## Tuning the band gap of CSO (R3m) by pressure

For CSO (R3m), the pressure giving a band gap of 4.71 eV, within 0.03 eV, is located through r2SCAN-L calculations in VASP. Before the calculations, each structure was relaxed with HSE06+D3. The available settings are limited to 0, 1.5, 3 and 4.5 GPa. No other values can be run.

Run 1 is at 0 GPa: 5.01 eV. The first run already used a setting at the end of the range, and its value came out too high. That leaves only the settings on one side of it, so the next run uses 3 GPa. It gives 4.51 eV. The last two runs, joined by a straight line, meet the target at roughly 1.8 GPa. The next run is at 1.5 GPa: 4.71 eV. The result lies within the tolerance, and no further runs are needed.